## The Fermi velocity of Li2AuGe (F-43m) as a function of pressure

I looked for the pressure at which Li2AuGe (F-43m) has a Fermi velocity of 9.66 ×10⁵ m/s, allowing 0.02 ×10⁵ m/s either way, and used PBEsol in FLEUR for every run. Before these calculations, the crystal structures were relaxed with PBE. Runs can be done at 0, 1.5, 3 and 4.5 GPa and at no other setting.

My first run was at 4.5 GPa. It gave 9.90 ×10⁵ m/s. The first run, made at the limit of the available settings, produced a value that was too high. All remaining candidates therefore lay on one side of it, and of these I took 1.5 GPa, which gave 9.66 ×10⁵ m/s. Since this lies within the tolerance, no further runs were needed. The search took two runs in total.